Search over 12 crystals that contain tin for a minimum direct gap of 1.09 eV, to within 0.04 eV. Calculations: PBE in GPAW 26.7.0, one crystal at a time. Structures were relaxed beforehand with PBE+D3(BJ).

Known mean atomic mass for all candidates:

```
candidate  structure  mean atomic mass (u)
ZnSnO2        P2_1/m                    54
ZrSn3Se8       P-3m1                    90
CdSnO2          P4mm                    66
Sn3Se4S2          R3                    82
HfSnSe3S        P3m1                    94
SnS2          P6_3mc                    61
HfSn2S6          R-3                    68
ZrHfSnSe6       P3m1                    96
ZnSnO2          P4mm                    54
SnCl4           P2/c                    52
SnPbO2          P4mm                    89
MoSnTeO8        P3m1                    43
```

Guide for the search: among crystals that contain tin, the mean atomic mass and the minimum direct gap have mostly moved in opposite directions in earlier results, a higher mean atomic mass going with a smaller minimum direct gap. For MoSnTeO8, taken first, the calculated minimum direct gap is 1.54 eV. The value is too high, so the next pick has a higher mean atomic mass. CdSnO2, with 66 u, gives 1.08 eV. This crystal meets the target of 1.09 eV. Search ended after two runs.